We look for a volume per atom of 20.02 Å³, within 0.40 Å³, among 13 crystals that contain tantalum. The candidates are calculated one after the other with r2SCAN+D3(BJ), run in the unnamed plane-wave code.

The mean atomic mass is already known for every candidate. It is listed below.

<table>
<tr><th>candidate</th><th>structure</th><th>mean atomic mass (u)</th></tr>
<tr><td>Na2Li2Ta3NbO12</td><td>R3</td><td>44.4</td></tr>
<tr><td>HfTaNbC3</td><td>Imm2</td><td>81.4</td></tr>
<tr><td>TaNbMo2S8</td><td>Pm</td><td>60.2</td></tr>
<tr><td>Ca2LuTaO6</td><td>P4/mmm</td><td>53.2</td></tr>
<tr><td>TaPtS4</td><td>P2/m</td><td>84.0</td></tr>
<tr><td>TaPtTe4</td><td>P2/m</td><td>147.7</td></tr>
<tr><td>TiTa</td><td>Cmmm</td><td>114.4</td></tr>
<tr><td>TaPtSe4</td><td>P2/m</td><td>115.3</td></tr>
<tr><td>TaBiC2</td><td>P6_3mc</td><td>103.5</td></tr>
<tr><td>TaVO5</td><td>Pmn2_1</td><td>44.6</td></tr>
<tr><td>Ta2WMoS8</td><td>Cm</td><td>74.8</td></tr>
<tr><td>TaS2</td><td>CdI2 type</td><td>81.7</td></tr>
<tr><td>TaS2</td><td>R3m</td><td>81.7</td></tr>
</table>

Earlier results for crystals that contain tantalum show that those with a higher mean atomic mass mostly have a larger volume per atom. We use this to guide the choice.

The search opens with TaNbMo2S8, whose volume per atom turns out to be 18.51 Å³.

Too low. To bring the value up, we move to a higher mean atomic mass. The next candidate is Ta2WMoS8 with 74.8 u, and it gives 18.68 Å³.

That is too low, so next we pick a crystal with a higher mean atomic mass: TaPtS4, at 84.0 u. It gives 19.89 Å³.

We are now within the tolerance, so this is the crystal the search was meant to find.